Using PET-MAD-S 1.6 in UPET, I look for the pressure at which the lattice parameter c of In3Cu2 (C2/m) equals 10.519 Å, within 0.005 Å. Keep in mind that the calculations cover just 0, 2.5, 5 and 7.5 GPa. Values in between were not computed.

The first calculation is at 0 GPa. It gives 10.546 Å. The current result is too high. I use the fact that pressure usually shortens the lattice parameters to choose the side, and run 5 GPa. The result is 10.479 Å. A straight line through the last two runs reaches the target at about 2.0 GPa. The nearest setting available is 2.5 GPa, and it gives 10.516 Å. That is within the tolerance, which ends the search.

The following table gathers the runs described above, listed in the order I ran them.

```
pressure (GPa)   c (Å)
0               10.546
5               10.479
2.5             10.516
```